We search for the share of Sc replaced by Ti that brings the density of ScN (rock salt) to 4.259 g/cm³ within 0.060 g/cm³, using PBE in VASP. We can run calculations only at 0, 25, 50, 75 and 100 %.

Starting at 50 %, the result is 4.790 g/cm³. With the value too high and only one run done, we test 25 % to find the direction. It returns 4.521 g/cm³. The linear estimate from the last two runs puts the target near 1 %. We run the closest setting, 0 %, and get 4.247 g/cm³. That meets the target of 4.259 g/cm³ within the tolerance, and the search stops.